We wish to determine the biaxial strain in the (0001) plane for which ZnHgSe2 (P3m1) has a mean nearest-neighbour distance of 2.506 Å, allowing a tolerance of 0.001 Å. Each trial is a calculation with Stillinger-Weber, carried out in LAMMPS 22 Jul 2025. Runs may be carried out at -1, 0, +1 and +2 %, and at no other settings.

We begin at 0 %, which yields 2.511 Å. As the value found so far is too high and stretching a crystal usually moves its atoms apart, the search continues with -1 %. The result at this setting is 2.506 Å. This value is close enough to 2.506 Å, and the search is complete after two runs.